# Setting the band gap of ZnSiN2 (R-3m): a search over share of Zn replaced by Mg

ZnSiN2 (R-3m): the share of Zn replaced by Mg is sought at which the band gap equals 2.177 eV within 0.020 eV. Runs use PBE in Quantum ESPRESSO 7.5. The available settings are limited to 0, 25, 50, 75 and 100 %.

Starting at 25 %, the calculation gives 2.220 eV. The result exceeds the target, but one point does not fix the direction. Second run at 50 %: 2.282 eV.

By a linear estimate the target lies at about 8 %. The next run is at the nearest available setting, 0 %: 2.170 eV. This meets the target of 2.177 eV within tolerance, so no further runs are needed.

Complete run log, in sequence:

```json
[
  {"share replaced (%)": 25, "band gap (eV)": 2.220},
  {"share replaced (%)": 50, "band gap (eV)": 2.282},
  {"share replaced (%)": 0, "band gap (eV)": 2.170}
]
```